The strain along [010] under uniaxial stress needed for a target density in TaNb2Al7Ni2 (Cm)

This search looks for the strain along [010] under uniaxial stress at which the density of TaNb2Al7Ni2 (Cm) hits 6.11 g/cm³ to within 0.01 g/cm³, using r2SCAN as implemented in VASP. Runs are possible only at -3, -1.5, 0, +1.5 and +3 %.

Our first setting is 0 %. It gives 6.22 g/cm³. Our last value was too high, and since stretching a crystal usually lowers its density, we know where to look next. The run at +1.5 % gives 6.16 g/cm³. Drawing a straight line through the last two points puts the target near +2.8 %. So we go to +3 %, which gives 6.11 g/cm³. That is close enough to 6.11 g/cm³ to count, so the search ends after three runs.